Using VASP with r2SCAN, we search for the biaxial strain in the (001) plane at which Al3Cu3Ru4 (C2/m) reaches a density of 8.75 g/cm³, within 0.01 g/cm³. Calculations are available only at the following settings: -1.5, 0, +1.5 and +3 %.

Our starting point is 0 %, which gives 8.67 g/cm³.

The value so far is too low. Since stretching a crystal usually lowers its density, the next setting should lie on the side this indicates, so we try −1.5 %. It gives 8.75 g/cm³.

The result lies within the tolerance, so no further runs are needed.